### Search among crystals of two elements for a chosen estimated Vickers hardness

The question here is which of 12 crystals of two elements has an estimated Vickers hardness of 9.0 GPa, within 0.3 GPa. The estimated Vickers hardness was calculated with PBE in VASP, for one candidate at a time. From earlier calculations, the volume per atom of each candidate is known. We list these values here.

\begin{tabular}{lr}
\hline
candidate & volume per atom (Å³) \\
\hline
InP (wurtzite) & 26.4 \\
Si9C (I-4) & 17.9 \\
Si9Sn (R3m) & 21.8 \\
Si5Sn3 (Pm) & 25.7 \\
GaAs (zinc blende) & 23.8 \\
Si7Ge (P-43m) & 20.8 \\
GeSn (zinc blende) & 30.0 \\
Si3N4 (P6\_3/m) & 10.6 \\
GaAs (wurtzite) & 23.7 \\
GaSb (wurtzite) & 30.0 \\
Sn5C3 (P-43m) & 20.9 \\
SiGe (Pmma) & 21.9 \\
\hline
\end{tabular}

Earlier results for crystals of two elements show that those with a larger volume per atom mostly have a lower estimated Vickers hardness. We use this to guide the choice of candidates.

A first calculation for Si5Sn3 gives 6.0 GPa.

This is below the target, so we turned to SiGe, whose volume per atom of 21.9 Å³ is smaller. Its result is 8.4 GPa.

Fitting a straight line to the last two results gives a volume per atom of about 20.9 Å³ for the target. The next candidate is Sn5C3 (20.9 Å³), the nearest one remaining, which gives 5.3 GPa.

The rule of thumb fails for Sn5C3, whose result lies further from the target. The volume per atom alone does not determine the outcome, so we proceed with further candidates. Since the result is too low, we moved to a smaller volume per atom and calculated Si9C (17.9 Å³), obtaining 11.1 GPa.

The linear estimate based on the last two results is a volume per atom of about 19.0 Å³. We therefore calculated Si7Ge, whose volume per atom of 20.8 Å³ is the closest among those left, and obtained 9.2 GPa.

This crystal satisfies the target of 9.0 GPa, which ends the search.